This part looks for the biaxial strain in the (0001) plane that gives Ni4Si3Ge (R3) a density of states near the Fermi level of 0.476 states/eV per atom, within 0.006 states/eV per atom. All runs use PBEsol in VASP. Before these calculations, all structures were relaxed with PBE. The workflow supports runs at -3.6, -2.4, -1.2 and 0 % and at no other settings.

To begin with, we calculate at 0 % and get 0.357 states/eV per atom. A first run at the outermost setting gave a value that was too low. The only way to go from there is toward the other end, so we tried −2.4 % next and got 0.406 states/eV per atom.

That moved in the right direction, though not far enough. The next run is at −3.6 %, further on, and gives 0.476 states/eV per atom. This meets the target of 0.476 states/eV per atom within the tolerance, so no further runs are needed.